The question is which of 14 crystals of space group P2_1/m has a maximum zone-centre phonon frequency without LO shift of 213.6 cm⁻¹, within 20.0 cm⁻¹. I calculate the maximum zone-centre phonon frequency without LO shift with PET-OMAD-S in UPET, one candidate at a time. The bulk modulus of each candidate is known from earlier calculations and appears in the table below.

```
candidate  bulk modulus (GPa)
ZrTiSi2                 139.8
Hf3CN2                  251.6
Nb4CN                   204.0
CuAg2Sn                 100.1
Ti2SiC                  167.3
PdPtSi2                 171.1
NbMo                    201.4
In6Te7                   32.1
Ta3VC4                  293.0
Pt2TeS                   73.8
InBiS2                   42.8
In6Se7                   37.5
TiPtSi2                 150.0
Zr2SiGe                 130.7
```

Earlier results for crystals of space group P2_1/m show that those with a higher bulk modulus mostly have a higher maximum zone-centre phonon frequency without LO shift, and I use that to guide the choice.

The first candidate is InBiS2, with a maximum zone-centre phonon frequency without LO shift of 321.4 cm⁻¹. Too high, so I move to a lower bulk modulus. In6Te7 has 32.1 GPa and comes out at 180.5 cm⁻¹. The result falls short, so a crystal with a higher bulk modulus comes next. For In6Se7 (37.5 GPa) I get 212.6 cm⁻¹. That does it: In6Se7 gives 212.6 cm⁻¹, within range of 213.6 cm⁻¹.